In this part we want to find the biaxial strain in the (001) plane at which the mean nearest-neighbour distance of Al3InP4 (P-43m) reaches 2.4051 Å, within 0.0006 Å. To answer this we ran calculations with PBE+D3 in CP2K 2026.2. Our choice was restricted to the settings we could actually run, which were -0.5, 0, +0.5 and +1 %.

The first run, at 0 %, gives 2.4017 Å. So far the value is too low. We know that stretching a crystal usually moves its atoms apart, so the next step was +0.5 %, which gave 2.4055 Å.

That is within the tolerance, so the search stops here. To hit 2.4051 Å exactly, interpolation between the runs suggests a setting of about +0.447 %.